The question is which shear strain ε_xy brings the shortest interatomic distance of BP (zinc blende) to 1.962 Å within 0.001 Å. I calculate this with r2SCAN in the unnamed code. I could only run the calculations at 0, +0.29, +0.57, +0.86, +1.43 and +2 %.

The run at 0 % comes first and gives 1.964 Å. At the extreme setting used first, the computed value is too high. The remaining settings lie on a single side, and +0.29 % is taken next. It gives 1.962 Å. With this, the search is done. The result is within the tolerance, and it took two runs.